**Screening of crystals of space group Amm2 for a given mean nearest-neighbour distance**

Objective: a mean nearest-neighbour distance of 2.13 Å ± 0.01 Å among 12 crystals of space group Amm2. Method: SevenNet-l3i5+D3(BJ) in SevenNet 0.13.0, one candidate per run.

Values of mean atomic mass, available for all candidates, are given in the following table.

| candidate | mean atomic mass (u) |
|---|---|
| TaNbV2O10 | 38 |
| KZr2AlO6 | 34 |
| Sr2ScNbO6 | 41 |
| KLaTi2O6 | 37 |
| Ga4SbAs2P | 73 |
| RbHf2AlS5O | 65 |
| Ba2TiPbO6 | 63 |
| SrTi2PbO6 | 49 |
| BaTi2SnO6 | 45 |
| YTaPb2O6 | 78 |
| Ba2TiSnO6 | 54 |
| Ba3HfTi2O9 | 55 |

Guiding rule, from earlier results for crystals of space group Amm2: the mean atomic mass and the mean nearest-neighbour distance mostly rise together, so a higher mean atomic mass points to a larger mean nearest-neighbour distance.

The first candidate is TaNbV2O10. Its mean nearest-neighbour distance comes out as 1.80 Å.

The result is too low. RbHf2AlS5O, with a higher mean atomic mass (65 u), follows and gives 2.30 Å.

A straight line through the last two results puts the target at a mean atomic mass of about 56 u. Of the remaining candidates, Ba3HfTi2O9 (55 u) is nearest. It gives 2.11 Å.

The value falls short of the target. Next is Ba2TiPbO6, which has a higher mean atomic mass (63 u). Result: 2.14 Å.

This crystal meets the target, and no further candidates need to be checked.